Work function as the selection criterion among films with (10-10) faces that contain nickel

The target was a work function of 4.683 eV, within 0.030 eV, among 12 films with (10-10) faces that contain nickel. Calculations used PBEsol in Quantum ESPRESSO 7.5, one candidate at a time.

The mean nearest-neighbour distance of each candidate was known from earlier calculations and is listed below.

```
candidate           crystal structure                    film  mean nearest-neighbour distance (Å)
InNi(10-10)                    P6/mmm                  12.0 Å                                 2.56
NiRu(10-10)                      R-3m                   6.0 Å                                 2.47
LaZnNi(10-10)                   P-62m                  12.3 Å                                 2.66
Ni2Ge(10-10)                 P6_3/mmc                   3.4 Å                                 2.33
Al6Co2NiRu3(10-10)              P-3m1                   7.1 Å                                 2.46
NiCu(10-10)                      R-3m                   3.6 Å                                 2.38
FeNi(10-10)                      R-3m                   5.0 Å                                 2.41
MgNi2O3(10-10)                  P-3m1                   5.1 Å                                 1.87
Ni3P2Te4(10-10)                     –  10 Å, P at the surface                                 2.38
CdNiSn2(10-10)                  P-3m1                   3.7 Å                                 2.59
Co2NiSi6(10-10)                 P-3m1                  13.1 Å                                 2.27
Ni6Cu2AuSn3(10-10)              P-3m1                   7.3 Å                                 2.48
```

The search drew on earlier results for films with (10-10) faces that contain nickel, in which a larger mean nearest-neighbour distance mostly coincided with a smaller work function.

The first candidate was Al6Co2NiRu3(10-10), with a calculated work function of 4.602 eV.

Since the value fell short of the target, NiCu(10-10) was chosen for its smaller mean nearest-neighbour distance of 2.38 Å. Its result was 4.955 eV.

A straight line through the two latest results set the target near a mean nearest-neighbour distance of 2.44 Å, so FeNi(10-10), at 2.41 Å, was calculated next. It gave 4.675 eV.

The match was found here, after three runs.